Finding the biaxial strain in the (010) plane that gives Li4BrCl3 (C2/m) the wanted band gap

At what biaxial strain in the (010) plane does the band gap of Li4BrCl3 (C2/m) come to 5.30 eV (within 0.03 eV)? To find out, we ran PBEsol calculations in GPAW. The available settings are -2.4, -1.2, 0, +1.2 and +2.4 %, and no others can be run.

Our first run is at 0 %, with a result of 5.46 eV. That is too high, and from one run we cannot tell which way to go, so the second run is at −2.4 %. It gives 5.74 eV.

Drawing a straight line through the last two results puts the target near +1.4 %. We run the closest setting, +1.2 %, and get 5.30 eV. That lands within the tolerance, so we are done after three runs.